Finding the biaxial strain in the (001) plane that gives BN (zinc blende) a target mean nearest-neighbour distance

I wanted to find the biaxial strain in the (001) plane at which the mean nearest-neighbour distance of BN (zinc blende) reaches 1.543 Å, within 0.001 Å, using SevenNet-0+D3(BJ) calculations in SevenNet. My runs are restricted to a fixed set of settings, namely -4.5, -3, -1.5 and 0 %.

The first run, at 0 %, gave 1.559 Å. So far the result is too high. It is known that stretching a crystal usually moves its atoms apart. On that basis I continued with -1.5 %, which gave 1.551 Å. From a straight line through the last two runs I expected the target near -3.0 %. The run at -3 %, the nearest setting, gave 1.543 Å. The result lies within the tolerance of the target, so no further runs are needed.